For TaNb5N6 (P-6m2), the lattice parameter c is to be brought to 16.22 Å within 0.01 Å by choosing the pressure. Runs use SevenNet-0 in SevenNet. No setting other than 0, 5, 10 and 20 GPa can be run.

The search begins at 0 GPa, which gives 16.33 Å. The value so far is too high. Since pressure usually shortens the lattice parameters, the next setting is 10 GPa, on the side this points to. It gives 16.25 Å.

Right direction, too short a step. At 20 GPa, further on, the value is 16.22 Å. The result is within the tolerance. The search is complete after three runs.